The Young's modulus of crystals that contain gallium and the search for a prescribed value

A Young's modulus of 53 GPa, within 7 GPa, is to be found among 11 crystals that contain gallium. Calculations with PET-OMat-S in UPET 0.3.1 are carried out for one candidate at a time.

From earlier calculations, the mean nearest-neighbour distance is known for each of the candidates. The table below gives these values.

```
candidate            mean nearest-neighbour distance (Å)
YScGaInN4 (P2/m)                                  2.2294
Zn2GaInNi4 (Pmmm)                                 2.5297
Ga2In2As3N (Pm)                                   2.3300
Ga2AsN (P-4m2)                                    2.1636
Sc2Al2GaInN6 (C2)                                 2.1048
GaIn2Sb2As (I-4m2)                                2.7066
Mn2GaCo4Si (P4/nmm)                               2.4361
AlGa3In2SbAs5 (Cm)                                2.5474
Al3Ga2In3As2P6 (P1)                               2.4308
GaIn4P5 (R3m)                                     2.5175
Al2Ga3In3As8 (Pm)                                 2.5187
```

The choice is guided by a trend seen in earlier results for crystals that contain gallium: among them, a larger mean nearest-neighbour distance mostly goes with a lower Young's modulus.

1. The first candidate is Al3Ga2In3As2P6, for which a Young's modulus of 95 GPa is obtained.
2. To lower the result, a crystal with a larger mean nearest-neighbour distance is required, and Zn2GaInNi4, with 2.5297 Å, is selected. It gives 100 GPa.
3. The result obtained for Zn2GaInNi4 does not follow the expected trend and moves away from the target. Hence the mean nearest-neighbour distance is not all that counts, and additional candidates are calculated. To lower the result, a crystal with a larger mean nearest-neighbour distance is required, and GaIn2Sb2As, with 2.7066 Å, is selected. It gives 56 GPa.

The target of 53 GPa is met within the tolerance, and the search among the crystals ends here.